CdPbO2 (P4mm): lattice parameter c as a function of share of Cd replaced by Mg

The question is at which share of Cd replaced by Mg the lattice parameter c of CdPbO2 (P4mm) reaches 13.490 Å, within 0.070 Å. Calculations with rVV10 in the unnamed plane-wave code answer it. The permitted settings are 0, 33.3, 50, 83.3 and 100 %. Runs at other settings are not possible.

The first run, at 50 %, gives 12.758 Å. This falls short of the target. A second setting is tried to see the trend. At 0 % the result is 12.099 Å. The step led away from the target. The next run is at 83.3 %. It gives 13.189 Å. More of the same change is needed. At 100 % the value is 13.450 Å. This is close enough to the target. No further runs are needed.

Table of runs, in order of calculation:

| share replaced (%) | c (Å) |
|---|---|
| 50 | 12.758 |
| 0 | 12.099 |
| 83.3 | 13.189 |
| 100 | 13.450 |